Searching among crystals that contain calcium for a crystal with a chosen effective hole mass

Among 16 crystals that contain calcium, one with an effective hole mass of 2.128 mₑ within 0.070 mₑ is sought. The calculations use r2SCAN in GPAW, one candidate at a time. Each candidate's minimum direct gap, taken from earlier calculations, appears in the following table.

| candidate | structure | minimum direct gap (eV) |
|---|---|---|
| Ca3SeO2 | P-3m1 | 2.244 |
| CaY2Se4 | spinel | 2.577 |
| CaTiAl2O6 | P4/mmm | 1.032 |
| CaZr2PbO6 | I-42m | 3.793 |
| CaCd2As2 | P-3m1 | 0.750 |
| CaTiSO2 | P4/mmm | 1.620 |
| CaTlBr3 | cubic perovskite | 4.141 |
| Ca2HgC3N6 | C2/m | 2.274 |
| CaZn5O6 | P3m1 | 1.232 |
| Ca2SO | P4/mmm | 2.787 |
| Ca2ZnP2 | I4/mmm | 1.502 |
| Ca3ZnO4 | Pm-3m | 1.793 |
| Ca3P4 | Fdd2 | 1.314 |
| CaCl2 | rutile | 5.918 |
| SrCaSn2O6 | Fm-3m | 2.528 |
| CaZnO2 | Cmmm | 2.321 |

The choice of candidates draws on earlier results for crystals that contain calcium, in which those with a larger minimum direct gap mostly show a larger effective hole mass.

The search begins with Ca3ZnO4, which gives 1.079 mₑ. The value lies below the target. A candidate with a larger minimum direct gap is needed. CaTlBr3, at 4.141 eV, gives 1.496 mₑ. Since the result is too low, CaCl2 is chosen next for its larger minimum direct gap of 5.918 eV, and it gives 2.107 mₑ. This crystal is the one that was looked for, and the search ends here.